Sought here is the biaxial strain in the (001) plane that gives CdTe (zinc blende) a minimum direct gap of 1.207 eV within 0.020 eV. The values come from G0W0@PBE in VASP. Geometries come from an earlier relaxation with PBEsol. At settings other than 0, +1.2, +2.4 and +3.6 %, no runs can be done.

A first calculation at 0 % returns 1.431 eV.

Too high: that was the outcome of the first run, made at the end of the available range. With the search now confined to one side, +2.4 % is tried next and gives 1.237 eV.

That step went the right way but not far enough, so +3.6 % is next. It gives 1.160 eV.

Between +2.4 % and +3.6 % lies the target, 1.207 eV, but neither of these neighbouring settings comes within the tolerance. +2.4 % gives the closest result, 1.237 eV. Interpolating linearly between the two results gives an estimate of about +2.9 %.